The target is an effective electron mass of 1.357 mₑ for Si2GeO6 (C222), within 0.020 mₑ. The setting to vary is biaxial strain in the (001) plane. Each run uses BLYP in SIESTA 5.4.2. A separate method was used for the structures. They were relaxed with PBEsol first. The settings at which a calculation may be performed are restricted to -1.6, -0.8, 0 and +0.8 %.

The search begins at 0 %. There the value is 1.465 mₑ. Too high so far. One point cannot show the trend. The next run is at +0.8 %, and it gives 1.614 mₑ. A linear estimate puts the target near -0.58 %. The nearest setting available is -0.8 %. There the result is 1.348 mₑ. The value is close enough to the target. No further runs are needed.